# Finding a suitable band gap among crystals that contain indium

The task is to find which of 10 crystals that contain indium has a band gap of 0.485 eV, within 0.040 eV. We shall calculate the band gap with r2SCAN+D3(BJ) in VASP, taking one candidate after another.

Earlier calculations provide the following values of the formation energy for the candidates.

\begin{tabular}{lrr}
\hline
candidate & structure & formation energy (eV/atom) \\
\hline
In2TeSe & P-6m2 & -0.5371 \\
ZnIn2S4 & R3m & -0.8140 \\
In2SeS & P-3m1 & -0.6998 \\
InB6N7 & Fmm2 & -0.9771 \\
GaInS2 & P4/mmm & -0.5382 \\
Ga2In2AsN3 & Pm & -0.0524 \\
ScInTe3 & P3m1 & -0.7162 \\
GaIn7Te4Se4 & Pm & -0.5243 \\
In2PN & P-6m2 & 0.5978 \\
Ga3In5Se5S3 & Pm & -0.6779 \\
\hline
\end{tabular}

A helpful pattern from earlier results on crystals that contain indium is that a higher formation energy usually comes with a smaller band gap. We follow it when choosing.

The search starts with Ga2In2AsN3, for which we obtain 0.000 eV. That falls short of the target, so we choose a candidate with a lower formation energy, namely GaIn7Te4Se4 at -0.5243 eV/atom. The calculation gives 0.492 eV. With 0.492 eV, GaIn7Te4Se4 is close enough to 0.485 eV, so we can stop here.